Setting the biaxial strain in the (11-20) plane to obtain a target Fermi velocity for CoNiPt (P3m1)

Our question concerns CoNiPt (P3m1): what biaxial strain in the (11-20) plane brings its Fermi velocity to 3.252 ×10⁵ m/s, give or take 0.010 ×10⁵ m/s? To find out, we run PBEsol calculations in SIESTA 5.4.2. The calculations in this exercise can only be run at the following settings: -1.5, 0, +1.5 and +3 %.

The first calculation, at 0 %, yields 3.272 ×10⁵ m/s.
That is above the target, but one point is not enough to know in which direction to move. A second run at -1.5 % gives 3.275 ×10⁵ m/s.
Since the last step made things worse, we turn around and go to +1.5 %, obtaining 3.217 ×10⁵ m/s.
At this point the search stops without success: the settings 0 % and +1.5 % are adjacent, their results bracket the target of 3.252 ×10⁵ m/s, and both lie outside the tolerance. The nearest result belongs to 0 % and is 3.272 ×10⁵ m/s. A straight line through the two points crosses the target near +0.5 %.